For AlIn2Cu3O6 (C2/m), the strain along [100] under uniaxial stress is changed until the minimum direct gap is 1.15 eV, within 0.01 eV. All runs are done with PBEsol in VASP 6.6.1. Only the values -1, 0, +1 and +2 % can be sampled in the calculations.

The first run, at -1 %, gives 1.28 eV.

Run one used the outermost setting, and the value came out too high. The remaining settings are all on one side. The search moved to +1 %. This run gave 1.20 eV.

A linear estimate from the last two runs puts the target near +2.2 %. The closest setting is +2 %. It gives 1.15 eV.

The value is within the tolerance. No further runs are needed. The search took three runs.